## Screening films with (010) faces for a target surface energy

This brief records a search among 13 films with (010) faces for a surface energy of 2.850 J/m² (tolerance 0.090 J/m²). Each candidate is calculated in turn with UPET 0.3.1 at the PET-MAD-S 1.6 level.

For each candidate, the mean nearest-neighbour distance has already been calculated. These values are as follows.

```
candidate         crystal structure    film  mean nearest-neighbour distance (Å)
Sc5InN6(010)                   Cmmm   6.8 Å                                2.209
MgZn3O4(010)                     Cm   6.5 Å                                1.899
Al6SbAsP4(010)                   Cm   6.0 Å                                2.372
TiNbCN(010)                    C2/m   7.7 Å                                2.083
RuTeSe(010)                  Pmn2_1   6.2 Å                                2.447
Ga2In3As2P3(010)               Imm2   8.2 Å                                2.463
Hf2Ta3C5(010)                  Immm   4.5 Å                                2.190
Al3GaP4(010)                     Cm   5.8 Å                                2.324
GaIn3Sb4(010)                    Cm  11.5 Å                                2.734
ZrTiO4(010)                P2_12_12   7.7 Å                                1.919
Si2GeN4(010)                 P2_1/m   4.5 Å                                1.690
Ga2InAsP2(010)                 Imm2   6.0 Å                                2.423
ZnCd2SeS2(010)                 Imm2  12.1 Å                                2.404
```

In earlier results for films with (010) faces, the mean nearest-neighbour distance and the surface energy mostly move in opposite directions, so that a larger mean nearest-neighbour distance tends to accompany a lower surface energy. This informs the choice of candidate.

The first candidate is Ga2InAsP2(010), with a surface energy of 0.790 J/m².

Being too low, the last result points to a smaller mean nearest-neighbour distance. MgZn3O4(010), with 1.899 Å, is calculated next and gives 1.246 J/m².

The value lies below the target. Moving to a smaller mean nearest-neighbour distance, the next choice is Si2GeN4(010) (mean nearest-neighbour distance: 1.690 Å), with the result 2.841 J/m².

This candidate satisfies the target within the tolerance, which completes the search after three runs.